Using LDA in VASP 6.6.1, I searched for the strain along [001] under uniaxial stress at which TiO2 (I4_1/amd) has a minimum direct gap of 2.375 eV, to within 0.004 eV. The available runs cover -2, -1, 0, +1 and +2 % and nothing in between.

At 0 % the result is 2.395 eV.

The value is too high. With a single run I cannot tell the direction, so I make a second run at +2 %, which gives 2.441 eV.

A linear estimate gives about −0.9 %. The nearest available setting is −1 %, and there the value is 2.376 eV.

That is within the tolerance, so I ended the search here after three runs.

For reference, here are all the runs from this entry, in the order they were made.

```
strain (%),minimum direct gap (eV)
0,2.395
2,2.441
-1,2.376
```